Here's the question: at which strain along [1-100] under uniaxial stress does the mean nearest-neighbour distance of ZnCdSi2O6 (R3) reach 1.8415 Å, to within 0.0002 Å? We answer it with PBEsol calculations in the unnamed code. Our options for the calculation are -3, -1.5, 0, +1.5 and +3 %. Any answer has to be one of these.

At 0 %, the first calculation comes out at 1.8388 Å. We are too low at this point. The physics helps here: stretching a crystal usually moves its atoms apart. So we move to +1.5 %, and that gives 1.8409 Å.

Still short of the target after that step, so the next run goes further, to +3 %. It gives 1.8414 Å. That is within the tolerance, so we stop.

Below is every run from the steps above, kept in the order they happened.

| strain (%) | mean nearest-neighbour distance (Å) |
|---|---|
| 0 | 1.8388 |
| 1.5 | 1.8409 |
| 3 | 1.8414 |